Calculations with PET-MAD-S 1.6 in UPET were used to find the biaxial strain in the (001) plane at which K2Au3 (Immm) has a density of 7.91 g/cm³, within 0.02 g/cm³. The calculations are limited to 0, +1.2, +2.4 and +3.6 %.

The starting point was +1.2 %, which gave 8.03 g/cm³.
So far the result is too high. It is known that stretching a crystal usually lowers its density. The search therefore moves to +2.4 %. There the value is 7.91 g/cm³.
This lies within the tolerance of the target value. No further runs are needed.